Sequential LDA calculations in VASP are used to identify, among 14 crystals that contain potassium, a crystal with a minimum direct gap of 3.5 eV within 0.1 eV. The calculations used structures relaxed at the PBE level. Known values of mean atomic mass for all candidates are as follows.

| candidate | mean atomic mass (u) |
|---|---|
| KNaPdH4 (I-4m2) | 24.65 |
| K2MgF4 (I4/mmm) | 25.50 |
| KInSe2 (I-42d) | 77.97 |
| K4TaSbO6 (P3) | 46.26 |
| KYC4 (C2/m) | 29.34 |
| CsKSnCl6 (F-43m) | 55.94 |
| KAu2Br3 (Cmcm) | 112.12 |
| K3CO3F (R-3c) | 24.54 |
| K2TaNbO6 (P4/mmm) | 44.80 |
| KCaCO3F (P-6m2) | 22.60 |
| K2SrSnCl6 (P4/mmm) | 49.72 |
| K2TaSbO6 (P4/mmm) | 47.69 |
| KBiTe2 (R-3m) | 125.82 |
| KIn2AgS4 (I-4) | 63.11 |

The selection is guided by earlier results for crystals that contain potassium: in these, the minimum direct gap mostly falls as the mean atomic mass rises.

Starting with CsKSnCl6, the minimum direct gap is 2.3 eV. The value falls short of the target. KYC4, whose mean atomic mass is lower at 29.34 u, is calculated next. It gives 2.4 eV. The result is too low. Next is a crystal with a lower mean atomic mass: KCaCO3F, with 22.60 u. It gives 4.0 eV. Assuming a straight line through the last two results, the target lies at a mean atomic mass of about 24.71 u. KNaPdH4 (24.65 u) is closest and yields 2.1 eV. The last value lies below the target. Moving to a lower mean atomic mass, K3CO3F (24.54 u) is calculated, and 3.5 eV is obtained. This crystal is therefore identified as the one sought, and no further candidates are examined.